GeSe (Pnma): setting the band gap by share of Se replaced by S

This section looks for the share of Se replaced by S that brings the band gap of GeSe (Pnma) to 1.07 eV within 0.02 eV. Each run is a rev-vdW-DF2 calculation in VASP 6.6.1. The available settings are 0, 25, 50, 75 and 100 %. Nothing in between can be computed.

Starting at 75 %, we obtain 0.95 eV. Since the value is too low and one run gives no direction, we try 25 % next, which gives 0.76 eV. Wrong direction. The next setting, 100 %, lies on the other side and gives 1.08 eV. This value is close enough to the target, and we stop after three runs.